### Band gap of Mg4As2O9 (P-3) as a function of pressure

For Mg4As2O9 (P-3), which pressure gives a band gap of 2.002 eV? Within 0.020 eV is close enough. Calculations with r2SCAN in the unnamed code will tell. The geometries come from an earlier relaxation with PBE. The available settings are 0, 2, 4, 6 and 8 GPa. No others can be run.

A first calculation at 0 GPa gives 1.908 eV. Starting at an extreme setting gave a value that was too low. Only one direction is now open. The next run uses 2 GPa and returns 1.996 eV. The result falls within the tolerance. No further runs are needed.